Among 9 crystals of space group Imm2, I'm looking for one whose estimated Vickers hardness comes to 21.6 GPa, within 0.4 GPa. Method: PBE in VASP 6.6.1, one candidate per run.

From earlier calculations, the bulk modulus of each candidate is already known:

```
candidate,bulk modulus (GPa)
Al5As4P,70.22
In5AsP4,58.83
In3SbAsP,46.72
AlB2P3,124.63
Si2SnC3,178.91
Al2Ga3AsP4,75.82
Ga3SbAsP,56.83
Al2GaSb2As,52.15
Al2GaAsN2,124.34
```

The choice leans on earlier results for crystals of space group Imm2, where a higher bulk modulus has mostly meant a higher estimated Vickers hardness. The first run is for Al2Ga3AsP4: 7.2 GPa. Too low. Going to a higher bulk modulus, I picked Si2SnC3 (178.91 GPa), which gives 21.4 GPa. So this crystal is the one, and no further candidates need checking.